**Target minimum direct gap for Mo4Se7S (P3m1): scan of biaxial strain in the (0001) plane**

Calculations with HSE06@PBE in GPAW determine the biaxial strain in the (0001) plane that brings the minimum direct gap of Mo4Se7S (P3m1) to 1.718 eV within 0.010 eV. Crystal structures relaxed with PBE+D3(BJ) before these calculations. Runs are possible only at -1.5, -1, -0.5 and 0 %.

The first run, at 0 %, gives 1.589 eV. Since the first run, at an extreme setting, fell short, the remaining candidates all lie on one side. -1 % gives 1.717 eV. The search is complete after two runs, as this result lies within tolerance.